**Selection of a crystal with a prescribed transverse speed of sound from crystals of three elements**

The question considered is which of 10 crystals of three elements reaches a transverse speed of sound of 5.871 km/s, with a tolerance of 0.090 km/s. The transverse speed of sound is computed candidate by candidate, with MACE-MPA-0 in MACE 0.3.16. Values of mean nearest-neighbour distance from earlier calculations are available for all candidates and are shown here.

```
candidate,structure,mean nearest-neighbour distance (Å)
Zn4SeS3,P-43m,2.3823
ZrIn2N3,Immm,2.3226
B3PN2,Cmc2_1,1.6893
Al2CoRu,I4/mmm,2.5368
In5BN6,R3,1.9244
ZrHf3O8,C222,2.0750
GdZnTl,P6_3/mmc,2.9311
Fe2CoRh,Heusler,2.5484
MgTiSe3,Cm,2.5381
Ni3AuSn2,P-3m1,2.6245
```

In earlier results for crystals of three elements, the transverse speed of sound was mostly lower when the mean nearest-neighbour distance was larger. This tendency is used to select among the candidates. The search starts with ZrIn2N3, which gives 2.374 km/s. This result is too low. A crystal with a smaller mean nearest-neighbour distance is therefore next. This is B3PN2, with a mean nearest-neighbour distance of 1.6893 Å. It gives 5.887 km/s. With this result the target of 5.871 km/s is met within the tolerance, and this crystal is therefore the answer.